Finding the right strain along [100] under uniaxial stress for a chosen volume per atom in TiAg (P4/nmm)

The question here is which strain along [100] under uniaxial stress brings the volume per atom of TiAg (P4/nmm) to 16.10 Å³, within 0.01 Å³. We answer it with LDA calculations in SIESTA 5.4.2. Only -1.5, -0.75, 0, +0.75 and +1.5 % are available as settings for the runs.

We start at 0 % and get 16.02 Å³. The value so far is too low. Since stretching a crystal usually gives it more volume, the next setting to try is +1.5 %, which gives 16.10 Å³. This is close enough to the target of 16.10 Å³, and the search stops.